The band gap of crystals of three elements: picking a crystal that meets a target

Our goal is a crystal with a band gap of 3.309 eV, allowing 0.040 eV either way. There are 11 crystals of three elements to choose from, and each calculation, done with B3PW91 in PySCF, covers one of them. All crystal structures were first relaxed with PBE, and the calculations were then done on those structures. We already know the mean atomic mass of every candidate, as listed below.

| candidate | structure | mean atomic mass (u) |
|---|---|---|
| Pb4SeS3 | Pm-3m | 125.5 |
| Al3SbAs2 | P3m1 | 58.8 |
| PbSnS2 | R-3m | 97.5 |
| Sc2GeTe4 | I-4m2 | 96.1 |
| In2AsP | P-4m2 | 83.9 |
| InCuTe2 | P-4m2 | 108.4 |
| InSbSe2 | P3m1 | 98.6 |
| Cd2TeSe | P-4m2 | 107.8 |
| Si6SnPb | P-42m | 61.8 |
| HgCdTe2 | R3m | 142.1 |
| BaTiO3 | cubic perovskite | 46.6 |

Among crystals of three elements, a higher mean atomic mass has mostly gone with a smaller band gap in earlier results, which tells us where to look.

Starting with HgCdTe2, we get 0.530 eV. Since the result is too low, BaTiO3 comes next. Its mean atomic mass of 46.6 u is lower. The calculation gives 3.288 eV. This crystal fits the target, and the search is done.